The question addressed is at which pressure the lattice parameter a of Mg3PbS4 (R3m) reaches 3.95 Å, within 0.01 Å. This is answered by r2SCAN calculations in VASP. The choice of setting is confined to 0, 1, 2, 3 and 4 GPa, as runs cannot be performed anywhere else.

A first run was made at 0 GPa, giving 4.05 Å. With the value so far being too high, the search is moved towards 2 GPa, because pressure usually shortens the lattice parameters. This run gives 4.00 Å. A linear estimate from the last two runs places the target near 4.0 GPa. The closest available setting is 4 GPa, where 3.95 Å was obtained. The tolerance is met, so the search is ended here.